**Finding the strain along [1-100] under uniaxial stress that gives Al2PN (P3m1) a target uniaxial stress**

This search asks at which strain along [1-100] under uniaxial stress the uniaxial stress of Al2PN (P3m1) reaches -3.3 GPa, within 0.3 GPa. PW91 calculations in SIESTA answer it. A run is possible at -2.4, -1.2, +1.2 and +2.4 %, and at no setting in between or beyond.

We start at +1.2 % and obtain 1.8 GPa. Because the value is too high and more stretching needs more tensile stress, the search chooses -2.4 % next. That run returns -3.3 GPa. The target, -3.3 GPa, is reached within the tolerance, and the search stops.